## Fermi velocity across crystals that contain manganese: locating a target value

The candidates are 12 crystals that contain manganese, and the target is a Fermi velocity of 3.9 ×10⁵ m/s, within 0.1 ×10⁵ m/s. Calculations with LDA in Quantum ESPRESSO treat them one at a time. For each candidate, the volume per atom is known from earlier calculations and appears in the following table.

```
candidate           volume per atom (Å³)
MnFeCo (P3m1)                      9.737
MnCoNi2 (Pmmm)                    10.127
MnSi (CsCl type)                  10.338
MnCo (WC type)                     9.731
MnCdTe2 (P-3m1)                   23.944
MnPd (P4/mmm)                     13.853
MnAu (CsCl type)                  15.028
MnCo3 (Cu3Au type)                 9.760
MnAl2Ni (P4/mmm)                  11.747
TiMnCo2 (Heusler)                 11.449
MnFePt (P3m1)                     11.704
MnW3 (R-3m)                       14.320
```

The choice is guided by earlier results for crystals that contain manganese: in these, a larger volume per atom mostly comes with a higher Fermi velocity.

MnCoNi2 comes first and gives 1.8 ×10⁵ m/s.

The next candidate, MnAu, has a larger volume per atom of 15.028 Å³, chosen because the last result was too low. Its result is 5.6 ×10⁵ m/s.

The last two results, taken along a straight line, suggest a volume per atom of roughly 12.835 Å³. Among the candidates left, MnPd with 13.853 Å³ is the closest match and gives 4.5 ×10⁵ m/s.

A value that is too high calls for a smaller volume per atom, so TiMnCo2, whose volume per atom is 11.449 Å³, is calculated next, giving 2.9 ×10⁵ m/s.

Joining the last two points by a straight line gives about 12.951 Å³ as the volume per atom for the target. Among those left, MnAl2Ni at 11.747 Å³ is nearest, with a result of 4.2 ×10⁵ m/s.

The next candidate, MnFePt, has a smaller volume per atom of 11.704 Å³, chosen because the last result was too high. Its result is 3.3 ×10⁵ m/s.

After six runs, the search stops short of its aim. The accumulated results and the guiding rule place the volume per atom of the wanted crystal between 11.704 Å³ and 11.747 Å³. None of the remaining candidates lies in that interval, and the nearest value obtained was 4.2 ×10⁵ m/s, for MnAl2Ni.